At which pressure does the density of Cs2ZnPbBr6 (Pmm2) equal 5.192 g/cm³, within 0.030 g/cm³? LDA calculations in the unnamed plane-wave code are used to answer this. Runs are available at 0, 1, 2 and 3 GPa and at no intermediate or further settings.

The first calculation is done at 0 GPa and gives 5.024 g/cm³. It is known that pressure raises the density. With the current value too low, this points to 1 GPa as the next setting. The run gave 5.202 g/cm³. This is within the tolerance, so the search ends after two runs.